For Ni2SiGe (P2_1/m), we look for the thickness of a film with (010) faces that brings the work function to 4.57 eV, allowing a tolerance of 0.01 eV. Each run is a PBE calculation in Quantum ESPRESSO. All structures had first been relaxed with PBEsol, and the calculations were then done on those structures. For this question, results are available only for 3.4, 5.1, 6.8 and 8.5 Å.

At 3.4 Å, the first calculation yields 4.55 eV. Since the first run sat at an extreme setting and gave too low a value, only one direction is left to search. The next run used 6.8 Å. It gave 4.68 eV. With the target between the results at 3.4 Å and 6.8 Å, the next setting is 5.1 Å, which lies between them. There the value is 4.57 eV. Since this falls within the tolerance, the search ends after three runs.